# Screening of crystals that contain barium for a chosen formation energy

Target: a formation energy of −1.67 eV/atom, within 0.05 eV/atom. Candidates: 11 crystals that contain barium. Each is calculated in turn with r2SCAN in VASP 6.6.1.

The following table gives the volume per atom of the candidates. These values come from earlier calculations.

| candidate | structure | volume per atom (Å³) |
|---|---|---|
| Ba2SrCaLi4Bi4 | C2/m | 30.4 |
| BaCaPdO3 | C2/c | 15.5 |
| BaCl2 | Pnma | 29.5 |
| BaPbS2 | P2_1/c | 31.2 |
| Ba2LaRuO6 | R-3 | 15.7 |
| BaHfSb2O8 | P-3m1 | 17.8 |
| Ba2ScZrO6 | Fm-3m | 14.8 |
| Ba2GeSe2S2 | P2_1/m | 29.7 |
| Ba2HfSe4 | I4/mmm | 31.1 |
| Ba3PbO4 | Amm2 | 20.6 |
| Ba2ScSnO6 | Fm-3m | 14.4 |

The choice of candidates relies on earlier results for crystals that contain barium. There, the formation energy mostly rises with the volume per atom. Those with a larger volume per atom mostly have a higher formation energy.

The search starts with Ba2SrCaLi4Bi4. The calculated formation energy is −1.01 eV/atom.

Too high. The next pick is Ba3PbO4, whose volume per atom is smaller, at 20.6 Å³. It gives −2.46 eV/atom.

Too low. The next pick is BaCl2, whose volume per atom is larger, at 29.5 Å³. It gives −2.93 eV/atom.

The step to BaCl2 went the wrong way. The volume per atom is therefore not the only factor. Since the value is too low, Ba2GeSe2S2 follows. Its volume per atom of 29.7 Å³ is larger. The calculation gives −1.64 eV/atom.

This is the crystal looked for. The search concludes.